The task: find, among 12 crystals of four elements, a crystal whose minimum direct gap is 4.3 eV, within 0.2 eV. Each candidate gets its own GLLB-SC calculation in GPAW. All structures here are relaxed beforehand with PBEsol. We already know the mean atomic mass of every candidate, as the table shows.

| candidate | mean atomic mass (u) |
|---|---|
| Ba2MgWO6 (Fm-3m) | 57.9 |
| Sr2TaInO6 (I4/m) | 56.7 |
| SrZnCdAs2 (P3m1) | 83.1 |
| AlInCdTe4 (I-4) | 109.2 |
| ZrAl2PbO6 (Imm2) | 44.8 |
| ZnCdTeSe (Pmm2) | 96.1 |
| AlInCu2Se4 (I-4) | 73.1 |
| Cd3HgSeS3 (Pm) | 89.1 |
| Sr2TiSnO6 (Fm-3m) | 43.8 |
| Sr2TiSnO6 (P4/mmm) | 43.8 |
| ZnCd2SeS2 (Imm2) | 72.2 |
| Zn5HgTe5S (Cm) | 99.8 |

The choice follows a trend seen in earlier results for crystals of four elements. Those with a higher mean atomic mass mostly have a smaller minimum direct gap.

1. We begin the search with AlInCdTe4 and obtain 2.1 eV.
2. The result falls short, so we pick SrZnCdAs2, whose mean atomic mass is lower at 83.1 u. We obtain 0.5 eV.
3. Contrary to the rule of thumb, SrZnCdAs2 takes us further from the target. Clearly, the mean atomic mass is not all that counts. Since the value lies below the target, we move to a lower mean atomic mass and take Sr2TiSnO6 (P4/mmm), at 43.8 u. It yields 4.4 eV.

That value matches the target, 4.3 eV, and the search ends after three runs.